# Strain normal to the plane of SrHfO3 (Imma) as a function of biaxial strain in the (001) plane

Target: a strain normal to the plane of 2.011 % for SrHfO3 (Imma), within 0.200 %. Setting varied: biaxial strain in the (001) plane. Method: WC in SIESTA 5.4.2. Values are available at -3, -1.5, +1.5 and +3 %. Other settings have no entries.

At +3 %, the first run gives -1.958 %. The current value is too low. The next setting is +1.5 %, because a crystal that is stretched in a plane usually gets thinner across it. The result is -0.975 %. By a straight line through the last two points, the target lies at about -3.1 %. Nearest setting: -3 %. Result: 1.912 %. This is within the tolerance. The search ends here.